### Adjustment of biaxial strain in the (001) plane to set the Drude plasma energy of Ta (bcc)

Target: a Drude plasma energy of 9.16 eV for Ta (bcc), to within 0.01 eV. Variable: biaxial strain in the (001) plane. Calculations: PBEsol, the unnamed code. Calculations are available only at -0.5, 0, +0.5 and +1 %.

At +1 %, the calculation yields 9.00 eV. Run 1 was placed at a boundary setting and returned a value below the target. All remaining candidates lie on one side of it. The next run, at 0 %, returned 9.10 eV.

A straight line through the last two results puts the target near −0.60 %. At −0.5 %, the nearest setting available, the value is 9.15 eV. This meets the target: at −0.5 %, the value is 9.15 eV. The search took three runs.

Runs are tabulated below in the sequence in which they were performed.

```
strain (%)	Drude plasma energy (eV)
1	9.00
0	9.10
-0.5	9.15
```